## Finding the biaxial strain in the (0001) plane that gives YAlIn2N4 (P3m1) a target density

For YAlIn2N4 (P3m1), we seek the biaxial strain in the (0001) plane at which the density equals 5.496 g/cm³ within 0.007 g/cm³, using PET-OMAD-S calculations in UPET 0.3.1. For reference, the available settings are 0, +0.75, +1.5 and +2.25 %, and no others.

Starting at 0 %, the calculation gives 5.631 g/cm³. It is known that stretching a crystal usually lowers its density. With the current value too high, the next setting to try is +1.5 %, which yields 5.541 g/cm³. From the last two runs, a linear estimate gives roughly +2.25 %. The next run is at +2.25 %, the nearest available setting, with a result of 5.500 g/cm³. The value is now close enough to 5.496 g/cm³, and the search ends after three runs.